Screening of iodine-doped crystals that contain sulfur by change in volume per atom

To find which of 9 iodine-doped crystals that contain sulfur has a change in volume per atom of 3.736 % within 0.090 %, calculations with r2SCAN+D3(BJ) in GPAW 26.7.0 were carried out candidate by candidate. The candidates are listed below together with their distance to the site's neighbours, as determined in earlier calculations.

```
candidate  crystal structure                     defect  mean distance to neighbours (Å)
HfSeS                  P-3m1  I-doped, cell of 24 atoms                             2.94
Mo4Se7S                  R3m  I-doped, cell of 24 atoms                             2.82
TaMoS4                 P-6m2  I-doped, cell of 24 atoms                             2.76
ZrTiSeS3                P3m1  I-doped, cell of 24 atoms                             2.84
HfTeS                   P3m1  I-doped, cell of 27 atoms                             2.96
ZrHf2SeS5               P3m1  I-doped, cell of 36 atoms                             2.93
Ga4Se3S                   Pm  I-doped, cell of 32 atoms                             2.78
Mo2Se3S                 P3m1  I-doped, cell of 24 atoms                             2.79
SnSeS                 P2_1/m  I-doped, cell of 24 atoms                             3.04
```

The selection was guided by earlier results for iodine-doped crystals that contain sulfur, in which a larger distance to the site's neighbours is mostly accompanied by a larger change in volume per atom.

First, I-doped ZrTiSeS3 was calculated, yielding a change in volume per atom of 2.415 %.

As the value fell short of the target, I-doped HfTeS, whose distance to the site's neighbours is larger at 2.96 Å, was calculated next and gave 3.504 %.

A crystal with a larger distance to the site's neighbours was needed after this low value, and I-doped SnSeS, at 3.04 Å, was calculated, giving 3.687 %.

With this, the sought crystal was found after three runs in total.